The question is at which strain along [111] under uniaxial stress the uniaxial stress of BP (zinc blende) comes to −8.1 GPa, within 1.0 GPa. It was answered by calculations with PBE using GPAW. Calculations can be performed only at the following settings: -2.4, -1.2, +1.2 and +2.4 %.

Initially, a value of −4.9 GPa was obtained at −1.2 %. The result up to this point was too high. This, together with the fact that more stretching needs more tensile stress, led to −2.4 % being calculated next, and −10.1 GPa was obtained. The search was concluded without success. Neighbouring settings −2.4 % and −1.2 % give results on either side of −8.1 GPa, but outside the tolerance. A linear estimate puts the target at roughly −1.9 %, while the best available result is −10.1 GPa, for −2.4 %.